### Selecting from crystals of three elements by minimum direct gap

To find a crystal among 13 crystals of three elements with a minimum direct gap of 0.53 eV, within 0.10 eV, the candidates were calculated one by one with RPBE, using Quantum ESPRESSO 7.5. Before these calculations, the structures had been relaxed using PBE.

The table below gives the mean atomic mass of every candidate, which was known beforehand.

| candidate | mean atomic mass (u) |
|---|---|
| YTaO4 (I-4m2) | 55.6 |
| SnSiO4 (F-43m) | 35.1 |
| SnPb4Se5 (I4/mmm) | 134.2 |
| Y5Al3O12 (P-1) | 35.9 |
| SrSc2Si2 (P4mm) | 46.7 |
| LaAsO4 (Cmc2_1) | 46.3 |
| ScTaO4 (P2/c) | 48.3 |
| ZrSiO4 (R-3m) | 30.6 |
| SnSiO4 (Cc) | 35.1 |
| Al7BN8 (P3m1) | 19.5 |
| ScInN2 (R-3m) | 46.9 |
| Ga3InP4 (R3m) | 56.0 |
| Si3SnO8 (P3m1) | 27.6 |

Earlier results for crystals of three elements showed that those with a higher mean atomic mass mostly had a smaller minimum direct gap, and this guided the choice of candidates. First, ScInN2 was calculated, with a result of 2.39 eV. This was too high, so a crystal with a higher mean atomic mass was tried next: Ga3InP4, with a mean atomic mass of 56.0 u. It gave 0.99 eV. The value exceeded the target, and SnPb4Se5, whose mean atomic mass of 134.2 u was higher, was calculated next. It gave 0.21 eV. The search ended without a match. Based on the results and the rule that guided the search, the wanted crystal should have had a mean atomic mass between 56.0 u and 134.2 u, but none of the untried candidates fell in that range. The closest result was that of SnPb4Se5, at 0.21 eV.